### Which of the crystals of space group R-3m that contain sulfur has the wanted volume per atom

A volume per atom of 26.115 Å³, within 0.400 Å³, is wanted from one of 12 crystals of space group R-3m that contain sulfur. Calculations with PBEsol in SIESTA test the candidates one after another. The mean atomic mass is already known for each candidate.

```
candidate   mean atomic mass (u)
Ge4SnSe3S2                 71.03
CdPb3Te2S2                131.67
Ge7Se5S2                   69.10
HfSn3S8                    65.92
CoCuS2                     46.65
Ge2SeS                     64.07
Sc2GeS                     48.65
YAuS2                      87.50
LiInS2                     46.47
Ge5Se3S2                   66.42
RbLaS2                     72.12
SnPb4Se3S2                124.85
```

Earlier results on crystals of space group R-3m that contain sulfur show mean atomic mass and volume per atom rising together in most cases. So a higher mean atomic mass points to a larger volume per atom. First comes Ge5Se3S2, with a result of 21.178 Å³. That is too low. So we take a crystal with a higher mean atomic mass: YAuS2, at 87.50 u. It gives 26.108 Å³. That matches the target of 26.115 Å³. The search ends here.